## Locating a given shear modulus among crystals that contain hafnium

Calculations with PET-OMat-S in UPET 0.3.1 are used to find, among 12 crystals that contain hafnium, one whose shear modulus equals 131 GPa within 5 GPa. One candidate is calculated at a time.

Each candidate's formation energy has already been calculated. The values are given in the table below.

```
candidate            formation energy (eV/atom)
Zr2Hf2NbN5 (I4/mmm)                       -1.65
ZrHf2C2N (P2/m)                           -1.32
HfVGa4 (Pmmm)                             -0.13
Zr7HfN8 (P2/m)                            -1.82
Zr2HfSi3N8 (P1)                           -1.18
Zr4HfN5 (R-3m)                            -1.82
ScZrHf2 (Pmm2)                             0.00
Hf8N5 (P-4m2)                             -1.43
HfMnZn (Ama2)                             -0.18
HfNi2PtSi4 (Pm)                           -0.47
Hf2Ta3C5 (R-3m)                           -0.81
HfSi2Ge2C (Imm2)                           0.13
```

In earlier results for crystals that contain hafnium, the shear modulus was mostly lower when the formation energy was higher. This tendency is used to select among the candidates. Hf8N5 is taken first. Its shear modulus comes out as 96 GPa. This result is too low. A crystal with a lower formation energy is therefore next. This is Zr7HfN8, with a formation energy of -1.82 eV/atom. It gives 129 GPa. As the result falls within the tolerance, this crystal is the one the search was for.